This search looks for a crystal with a density of 1.602 g/cm³, within 0.200 g/cm³, among 13 crystals of three elements. Each candidate is calculated separately with MACE-MPA-0+D3(BJ) as implemented in MACE.

The candidates and their known mean atomic mass are listed below.

| candidate | structure | mean atomic mass (u) |
|---|---|---|
| HfTiS4 | I4_1/amd | 59 |
| CaSb2O6 | P-31m | 42 |
| CaGeO3 | R-3 | 32 |
| Al4AsP3 | P-43m | 34 |
| CaSO4 | F-43m | 23 |
| SrZrO3 | Cmcm | 45 |
| BiSbTe3 | R3m | 143 |
| ScAlO3 | R32 | 24 |
| GaAlAs2 | Cm | 62 |
| SiPbO3 | Cmcm | 57 |
| ZnSnO3 | R-3 | 46 |
| GaInAs2 | R3m | 84 |
| ZrHfBr8 | P2 | 91 |

For crystals of three elements, earlier results indicate that the density is mostly higher where the mean atomic mass is higher. This trend is used to select the next candidate.

1. The search begins with HfTiS4, which gives 4.498 g/cm³.
2. This is above the target, so a crystal with a lower mean atomic mass is taken next: CaSO4, with a mean atomic mass of 23 u. It gives 1.482 g/cm³.

The calculation for CaSO4 yields 1.482 g/cm³ and thereby meets the target, after two runs.